This search looks among 13 crystals that contain cadmium for one whose mean nearest-neighbour distance is 3.230 Å within 0.030 Å, calculating candidates one by one with MACE-MPA-0 in MACE.

Each candidate's mean atomic mass, already known, appears in the table below.

\begin{tabular}{lrr}
\hline
candidate & structure & mean atomic mass (u) \\
\hline
ZnCdSeS & Pmm2 & 72.21 \\
CdSnO3 & Pnma & 55.82 \\
ErCd & CsCl type & 139.83 \\
Sc2CdSe4 & P-42m & 74.03 \\
Cd2SiO4 & Pbam & 45.27 \\
Zn4CdTe4Se & R-3m & 96.33 \\
ZnCd3Sn2O8 & Pm & 54.86 \\
MgCdCu4 & I-4m2 & 65.15 \\
MgZn6CdO8 & Imm2 & 41.06 \\
MgCd2HgS4 & P1 & 72.24 \\
Mn2Cd2AsP & P4mm & 73.43 \\
LaTaCd2N4 & I-4m2 & 75.09 \\
Mg2CdO3 & Immm & 34.84 \\
\hline
\end{tabular}

Among crystals that contain cadmium, a higher mean atomic mass has mostly gone with a larger mean nearest-neighbour distance in earlier results, which helped direct the search. We begin with ZnCdSeS, which gives 2.466 Å. Since the result lies below the target, we turn to a crystal with a higher mean atomic mass, namely ErCd (139.83 u), which yields 3.217 Å. That places it within the tolerance, and the search concludes after two runs.